# Finding the pressure that gives Mg2SeS (P3m1) a desired density

We next determine the pressure that gives Mg2SeS (P3m1) a density of 2.851 g/cm³, within 0.010 g/cm³, through a series of PBE calculations in VASP. Runs are available at 0, 1, 2 and 4 GPa and at no other settings.

Our first calculation was done at 0 GPa. It yields 2.661 g/cm³. The value so far is too low. Since pressure raises the density, the next run moved to 2 GPa, which gave 2.762 g/cm³. Following a straight line through the two most recent runs, we expect the target around 3.8 GPa. At 4 GPa, the nearest available setting, we obtain 2.853 g/cm³. This is close enough to 2.851 g/cm³ to satisfy the tolerance, and the search stops at this point.